For TaSiC2 (P3m1), the mean nearest-neighbour distance depends on the biaxial strain in the (0001) plane. Using PET-MAD-S 1.6 in UPET, we search for the biaxial strain in the (0001) plane that gives 1.953 Å, within 0.001 Å. Consider only -1.6, -0.8, 0, +0.8 and +1.6 %, since runs at any other setting are not possible here.

A first calculation at 0 % gives 1.956 Å. The value so far is too high. Since stretching a crystal usually moves its atoms apart, the next setting is −0.8 %. It gives 1.953 Å. The value is accepted. In total, two runs were made.